Biaxial strain in the (0001) plane as a control parameter for the strain normal to the plane of In4Se3S (P3m1)

This section determines the biaxial strain in the (0001) plane at which the strain normal to the plane of In4Se3S (P3m1) equals 0.97 % to within 0.10 %, using PBE+D3(BJ) calculations in GPAW. The set of settings at which runs are possible is limited to -1.5, -0.75, +0.75 and +1.5 %.

Starting at +1.5 %, the calculation returns -1.03 %. The current value is too low. It is known that a crystal that is stretched in a plane usually gets thinner across it. The search therefore moves to -0.75 %, which yields 0.51 %. A linear estimate from the last two runs gives about -1.42 %. Since -1.5 % is the nearest available setting, it is used next, yielding 0.98 %. This value meets the target of 0.97 % within the tolerance, and no further run is needed.